This search uses HSE06@PBE in GPAW 26.7.0 to find the biaxial strain in the (11-20) plane at which MgGeO3 (R32) reaches a minimum direct gap of 4.647 eV within 0.020 eV. The structures themselves come from an earlier relaxation with r2SCAN, not from the method used for the properties. The available settings are -1.6, -0.8, 0, +0.8 and +1.6 %. Any answer therefore has to be one of these values.

Our first calculation is at 0 %. The result is 4.951 eV.

The result lies above the target, but from a single run the right direction is unknown. A run at +0.8 % gives 4.798 eV.

Drawing a straight line through the last two results, we expect the target near +1.59 %. We take the closest setting we can, +1.6 %, and get 4.643 eV.

This result meets the target within the tolerance, so we stopped the search at this point.